### Finding the biaxial strain in the (110) plane at which ZrHfTiSiO8 (I-4m2) reaches a chosen mean nearest-neighbour distance

The aim is a mean nearest-neighbour distance of 1.795 Å for ZrHfTiSiO8 (I-4m2), within 0.001 Å, by changing the biaxial strain in the (110) plane. Each setting was calculated with PBE, using GPAW 26.7.0. One thing to be aware of is that the setting cannot be varied freely. Runs are possible at -1, 0, +1 and +2 % and at no other values.

Starting at 0 %, the value is 1.799 Å. The current result is too high, and stretching a crystal usually moves its atoms apart. Putting those two together, the next setting to try was -1 %. It gave 1.795 Å. That is close enough to 1.795 Å, so no further runs were needed.